Screening point defects in crystals that contain oxygen for a specified change in volume per atom

The question in this section is which of 11 point defects in crystals that contain oxygen has a change in volume per atom of 2.0 %, to within 0.1 %. The change in volume per atom was calculated one candidate at a time with PBEsol in GPAW 26.7.0. The table below lists the distance to the site's neighbours of each candidate, taken from earlier calculations.

```
candidate   crystal structure                                            defect  mean distance to neighbours (Å)
SiGe3O8                  Cmmm                        Bi-doped, cell of 24 atoms                           2.1289
K5NaSb2O8                  P2                                           12.5% N                           2.1933
HfTiO4               P2_12_12                                           12.5% F                           2.1900
MgZn4O5                    Cm                         F-doped, cell of 30 atoms                           2.1730
KLaTi2O6               P4/mmm                        Cl-doped, cell of 40 atoms                           2.3079
ZnIn2O4                spinel                                          12.5% Ge                           1.9758
ZrHfTiGeO8                 Pm                                           12.5% N                           2.0680
GeO2                 P4_2/mnm  6.25% F, −1.6% biaxial strain in the (001) plane                           2.0450
SnO2                   rutile      25% N, +3% biaxial strain in the (001) plane                           2.1156
BaSrTi2O6                Amm2                                           8.33% F                           2.1073
Al2O3                    C2/m                                           5.56% F                           1.9440
```

The choice of candidates was guided by earlier results for point defects in crystals that contain oxygen, in which a larger distance to the site's neighbours is mostly accompanied by a larger change in volume per atom.

I began with K5NaSb2O8 with 12.5% N, which gives 2.2 %.

As this is too high, a crystal with a smaller distance to the site's neighbours was needed, and HfTiO4 with 12.5% F, at 2.1900 Å, gives 2.7 %.

This is further from the target than before, despite the distance to the site's neighbours of HfTiO4 with 12.5% F, so the distance to the site's neighbours alone cannot guide the search. I carried on nonetheless. Since the result is too high, I moved to F-doped MgZn4O5, whose distance to the site's neighbours is smaller at 2.1730 Å, and this gives 2.0 %.

As this falls within the tolerance, this crystal is the one sought, and no further crystals were examined.